### Screening crystals that contain magnesium for a target transverse speed of sound

Which of 9 crystals that contain magnesium has a transverse speed of sound of 1.8 km/s, within 0.1 km/s? To find out, we calculate the transverse speed of sound for one candidate after another with SevenNet-0 in SevenNet 0.13.0.

Each candidate's mean atomic mass is known in advance, as shown in the following table.

```
candidate     structure  mean atomic mass (u)
MgZnSn4O10         Amm2                 45.28
Mg4Te2SeS            Pm                 57.93
MgAg2GeSe2S2       Fmm2                 66.84
Mg2GaIn3O8         R-3m                 42.20
MgAl4CdO8         F-43m                 26.62
MgZnGaAgS4          I-4                 49.44
Mg2SiGeO6            Cm                 24.53
CaMgTe4          P2_1/c                 95.80
Mg2SiGeSe6           R3                 62.32
```

Since earlier results for crystals that contain magnesium show that those with a higher mean atomic mass mostly have a lower transverse speed of sound, we let the mean atomic mass guide which candidate comes next.

A first calculation for Mg4Te2SeS gives a transverse speed of sound of 2.2 km/s. Because the result is too high, we choose MgAg2GeSe2S2 next, whose mean atomic mass of 66.84 u is higher. Its value is 1.6 km/s. A straight line through the last two results puts the target at a mean atomic mass of about 63.87 u. Of the remaining candidates, Mg2SiGeSe6 comes nearest with 62.32 u, and it gives 1.7 km/s. This is the crystal we were looking for, so the search ends here, after three runs.